Sought is the share of Sn replaced by Ge at which Sn3Se4S2 (single layer) has an electron affinity of 5.44 eV (within 0.02 eV). Calculations with WC in SIESTA are used for this. The crystal structures had been relaxed with PBEsol before these calculations. No settings other than 0, 33.3, 50 and 83.3 % are accessible for the runs.

A starting run at 33.3 % yields 5.38 eV. The value is too low. Since the direction is not yet known, 0 % is tried next, and 5.20 eV is obtained. About 44 % is obtained as a linear estimate from the last two runs. 50 % is the nearest setting available, and 5.43 eV is found there. Since the tolerance is satisfied, the search stops at this point, after three runs.